Search among films that contain aluminium for a crystal with a specified surface energy

To identify a crystal with a surface energy of 2.178 J/m² (tolerance 0.060 J/m²) among 9 films that contain aluminium, SevenNet-0+D3(BJ) calculations were run in SevenNet for one candidate at a time.

For each candidate, the mean nearest-neighbour distance was already available from earlier calculations and is listed here.

| candidate | crystal structure | film | mean nearest-neighbour distance (Å) |
|---|---|---|---|
| AlInO3(100) | C2/m | 6.3 Å | 1.863 |
| Sc3AlIn2N6(100) | C2/m | 13.5 Å | 2.155 |
| Al2Ga2InP5(100) | Imm2 | 7.8 Å | 2.354 |
| Al5As2P3(11-20) | R3m | 5.9 Å | 2.350 |
| Al2AsP(11-20) | P3m1 | 3.9 Å | 2.361 |
| Al2SiGeO7(010) | Cm | 3.9 Å | 1.768 |
| GaAlN2(110) | P4/mmm | 10.4 Å | 2.034 |
| AlGa2N3(11-20) | P3m1 | 6.3 Å | 1.865 |
| ScAl3N4(11-20) | P3m1 | 4.8 Å | 1.856 |

Candidates were selected using the trend found earlier for films that contain aluminium: a larger mean nearest-neighbour distance mostly came with a lower surface energy.

A first calculation for AlInO3(100) yielded a surface energy of 0.623 J/m².

The value was below the target. A crystal with a smaller mean nearest-neighbour distance, Al2SiGeO7(010) at 1.768 Å, was calculated next and yielded 2.293 J/m².

As the last result was too high, the search moved to a larger mean nearest-neighbour distance and took ScAl3N4(11-20) (1.856 Å), giving 2.146 J/m².

This value agreed with the target of 2.178 J/m² within the tolerance, and the crystal was taken as the one sought.